For ZnFe5O8 (F-43m), the question is what share of Fe replaced by Co gives a net spin moment per atom of 0.583 μB, within 0.020 μB. Runs at different settings were calculated in VASP with PBEsol. Calculations can only be carried out at the following settings: 0, 60, 80 and 100 %.

A first run is made at 60 %, and it gives 0.357 μB. This is too low, and one run alone does not show which way to go, so a second run is made at 100 %. It gives 0.214 μB.

The change went the wrong way. A run at 0 %, on the other side, gives 0.571 μB. This meets the target of 0.583 μB within the tolerance, and the search ends.